Which biaxial strain in the (0001) plane gives TaNbC2 (R-3m) the wanted density

The question is at which biaxial strain in the (0001) plane the density of TaNbC2 (R-3m) reaches 11.191 g/cm³, within 0.020 g/cm³. I answered it with LDA calculations in VASP 6.6.1. We can run the calculations at 0, +0.75, +1.5 and +2.25 % and at no other setting.

A first calculation at 0 % returns 11.397 g/cm³. So far the value is too high. The next setting follows from the fact that stretching a crystal usually lowers its density, which points to +1.5 %. Its result is 11.188 g/cm³. With this result inside the tolerance, the search is complete after two runs.